From a set of 10 crystals that contain beryllium, a crystal with a density of 3.65 g/cm³, within 0.10 g/cm³, is to be found by successive PET-OMat-S+D3(BJ) calculations with UPET 0.3.1.

The candidates are listed below together with their known mean atomic masses.

| candidate | mean atomic mass (u) |
|---|---|
| MgBe2N2 (P-3m1) | 14.1 |
| Zn2BeS3 (P3m1) | 39.3 |
| Be2BiI (P3m1) | 88.5 |
| Be2AsI (P3m1) | 55.0 |
| Be2PI (P3m1) | 44.0 |
| BeCdSeS (R3m) | 58.1 |
| Zn2BeHgTe4 (C2) | 106.3 |
| Zn2BeHgTe4 (I-42m) | 106.3 |
| BeTe2 (Pa-3) | 88.1 |
| Be2SbI (P3m1) | 66.7 |

Earlier results for crystals that contain beryllium show that a higher mean atomic mass mostly goes with a higher density, and this trend is used to guide the choice of candidates.

1. For BeTe2, chosen as the starting candidate, the density is found to be 6.61 g/cm³.
2. The value exceeds the target, so a candidate with a lower mean atomic mass is chosen. For MgBe2N2 (14.1 u), 3.13 g/cm³ is obtained.
3. A higher mean atomic mass is sought next because the value is too low, and Zn2BeS3, with a mean atomic mass of 39.3 u, gives 3.71 g/cm³.

This result is within the tolerance, so this crystal was identified as the one sought.